### A search among crystals that contain gallium for a given estimated Vickers hardness

The task is to find, among 13 crystals that contain gallium, one with an estimated Vickers hardness of 6.10 GPa ± 0.30 GPa. Candidates are calculated one by one with PET-OMat-S in UPET. For each candidate, the formation energy is already known from earlier calculations. The values follow.

```json
[
  {"candidate": "AlGa3InSb5", "structure": "Pm", "formation energy (eV/atom)": -0.1225},
  {"candidate": "Al3Ga4As7", "structure": "R3m", "formation energy (eV/atom)": -0.3960},
  {"candidate": "AlGa2PN2", "structure": "I-4m2", "formation energy (eV/atom)": -0.5836},
  {"candidate": "AlGa5Sb3As3", "structure": "R3", "formation energy (eV/atom)": -0.2054},
  {"candidate": "Al3GaIn2As6", "structure": "P3m1", "formation energy (eV/atom)": -0.3443},
  {"candidate": "AlGaAsP", "structure": "I2_12_12_1", "formation energy (eV/atom)": -0.4567},
  {"candidate": "Ga3InSbAs3", "structure": "Pmm2", "formation energy (eV/atom)": -0.2331},
  {"candidate": "GaIn2B2P5", "structure": "R3m", "formation energy (eV/atom)": 0.0429},
  {"candidate": "GaIn2As2N", "structure": "Cm", "formation energy (eV/atom)": -0.1262},
  {"candidate": "Al3GaSb2As2", "structure": "P-4m2", "formation energy (eV/atom)": -0.2829},
  {"candidate": "Ga2InN3", "structure": "P3m1", "formation energy (eV/atom)": -0.2662},
  {"candidate": "AlGa2B3N6", "structure": "Cm", "formation energy (eV/atom)": -0.6474},
  {"candidate": "Al4Ga4AsN7", "structure": "Cm", "formation energy (eV/atom)": -0.7476}
]
```

Earlier results for crystals that contain gallium show that a higher formation energy mostly goes with a lower estimated Vickers hardness. This guides the choice among the candidates. First comes AlGa2B3N6, with an estimated Vickers hardness of 19.45 GPa. The result is above the target, so a crystal with a higher formation energy comes next. This is GaIn2B2P5, with 0.0429 eV/atom. Its result is 6.03 GPa. This crystal meets the target of 6.10 GPa. The search stops here.